### Tuning CdTe (zinc blende) to a chosen lattice parameter a by varying the share of Te replaced by S

The question here is at which share of Te replaced by S the lattice parameter a of CdTe (zinc blende) reaches 6.38 Å, within 0.03 Å. We answer it with r2SCAN calculations in the unnamed plane-wave code. Runs can be done at 0, 25, 50, 75 and 100 %, but not at any setting in between or beyond.

The first run, at 50 %, gives 6.22 Å. That is too low, and one run does not show which way to go, so a second run is made at 0 %. It gives 6.56 Å. A straight line through the last two runs reaches the target at about 26 %. The nearest available setting is 25 %, which gives 6.39 Å. This lies within the tolerance, and we stop here after three runs.